### Search among crystals that contain carbon for a target density of states at the Fermi level

Which of 12 crystals that contain carbon has a density of states at the Fermi level of 0.158 states/eV per atom, within 0.020 states/eV per atom? Candidates are calculated one by one, using r2SCAN in VASP.

Values of mean nearest-neighbour distance from earlier calculations are available for all candidates and are given here.

\begin{tabular}{lrr}
\hline
candidate & structure & mean nearest-neighbour distance (Å) \\
\hline
VWC2 & P-6m2 & 2.04 \\
TaC & rock salt & 2.23 \\
NbC & rock salt & 2.25 \\
GePb2C & P-4m2 & 2.48 \\
TaWC2 & P3m1 & 2.03 \\
Si2GeC & P-4m2 & 2.08 \\
MgCoNi2C & P4/mmm & 2.03 \\
ZrC & NiAs type & 2.36 \\
VC & rock salt & 2.07 \\
WMoC2 & P3m1 & 1.97 \\
TiC & rock salt & 2.17 \\
GeSn2C & P-4m2 & 2.36 \\
\hline
\end{tabular}

The selection draws on earlier results for crystals that contain carbon, in which a larger mean nearest-neighbour distance has mostly been accompanied by a lower density of states at the Fermi level. Starting with WMoC2, the density of states at the Fermi level comes out at 0.278 states/eV per atom. The value exceeds the target. We therefore moved to VC, whose mean nearest-neighbour distance is larger at 2.07 Å, and obtained 0.544 states/eV per atom. VC departs from the rule of thumb, its result lying further from the target, so the mean nearest-neighbour distance alone is an imperfect guide. Being too high, this points towards a larger mean nearest-neighbour distance. The candidate ZrC, with a mean nearest-neighbour distance of 2.36 Å, gives 0.152 states/eV per atom. This is the crystal sought, and the search ends after three runs.